# The density of crystals that contain nitrogen: looking for a match

Here, 15 crystals that contain nitrogen are candidates for a density of 7.09 g/cm³, with a tolerance of 0.30 g/cm³. Their densities are calculated singly with SCAN, run in VASP 6.6.1, until one fits.

Each candidate's mean atomic mass is known from the outset and appears in the table below.

```
candidate         mean atomic mass (u)
TaNbN2 (P-6m2)                   75.47
NaNbN2 (R-3m)                    35.98
TiVN2 (P4/mmm)                   31.71
B4PN3 (P-43m)                    14.53
Sr2ZnN2 (I4/mmm)                 53.73
Hf2TiRuN4 (Pmmm)                 70.24
GeSn5N8 (F-43m)                  55.59
NbVN2 (Pmm2)                     42.97
TaMoN2 (Imm2)                    76.23
Ti3Nb2C2N3 (R3m)                 39.55
Al3GaB2N6 (P3m1)                 21.36
ScBN2 (P4/mmm)                   20.95
In2PN (P3m1)                     68.66
SiGe5N8 (Pm)                     35.95
ZrTiN2 (P-6m2)                   41.78
```

For crystals that contain nitrogen, earlier work suggests a general tendency: where the mean atomic mass is higher, the density is mostly higher as well. The search makes use of this.

The first candidate is B4PN3, whose density comes out as 3.31 g/cm³. The result falls short of the target, and the search turns to a higher mean atomic mass. The choice is ZrTiN2, at 41.78 u, which yields 6.43 g/cm³. Linear estimation gives a mean atomic mass of about 47.54 u for the target. Among the candidates left, NbVN2 lies nearest at 42.97 u, and its result is 7.26 g/cm³. This crystal is therefore the one sought, and the search ends here.